We look for the biaxial strain in the (001) plane at which the minimum direct gap of BPO4 (I-4) reaches 9.765 eV, within 0.020 eV, using HSE06@PBE in GPAW 26.7.0. Before these calculations, the crystal structures were relaxed with PBEsol. We can run at -1.6, -0.8, 0, +0.8 and +1.6 % only.

We start at 0 % and obtain 9.626 eV. Since the result falls short and a single run cannot show the direction, we probe +1.6 %. The result is 9.468 eV. From a straight line through the two latest results, the target should lie near −1.41 %. The closest setting, −1.6 %, gives 9.776 eV. That is close enough to the target of 9.765 eV, and the search stops here.